For V2TeI2O (P4mm), I searched for the pressure that sets its mean nearest-neighbour distance to 2.448 Å, within 0.004 Å, using r2SCAN+rVV10 in VASP 6.6.1. The settings available to me were limited to 0, 2, 4 and 8 GPa.

My first run, at 2 GPa, gives 2.496 Å. So far the value was too high. It is well established that pressure usually brings the atoms closer together, so the next setting to try was 4 GPa, and it gave 2.477 Å. The linear estimate from the last two runs is about 7.1 GPa. The nearest setting I can use is 8 GPa, which gives 2.448 Å. That result lies within the tolerance, so three runs were all it took.